## Finding a target mean nearest-neighbour distance among crystals that contain platinum

We look for a crystal with a mean nearest-neighbour distance of 2.41 Å, within 0.01 Å. There are 12 crystals that contain platinum to choose from. Each candidate is calculated on its own, with PBE+D3(BJ) in GPAW 26.7.0.

The mean atomic mass of each candidate is already known. It is listed below.

| candidate | mean atomic mass (u) |
|---|---|
| PtReMo2S8 (P3m1) | 69.14 |
| PtSn2Se4S2 (Cm) | 90.28 |
| Pt3Se5S (R3) | 112.46 |
| PtTe2 (CdI2 type) | 150.09 |
| PtReSeS3 (P3m1) | 92.74 |
| Ta2Pt2Se7S (Pm) | 111.41 |
| TiPtTe2Se2 (P3m1) | 109.35 |
| PtSnSe2S2 (P-3m1) | 89.31 |
| VPtTe4 (P2/m) | 126.07 |
| TaPtTe4 (P2/m) | 147.74 |
| PtTeS (P6_3mc) | 118.25 |
| ZrPtSe2S2 (C2/m) | 84.73 |

Earlier results for crystals that contain platinum show a pattern. Those with a higher mean atomic mass mostly have a larger mean nearest-neighbour distance. This guides our choice.

First we calculate PtTe2. Its mean nearest-neighbour distance is 2.70 Å. Too high. We move to a lower mean atomic mass and choose PtSnSe2S2, whose mean atomic mass is 89.31 u. The result is 2.56 Å. This is too high. So we pick a crystal with a lower mean atomic mass: PtReMo2S8, with 69.14 u. It gives 2.41 Å. This is the crystal we were looking for.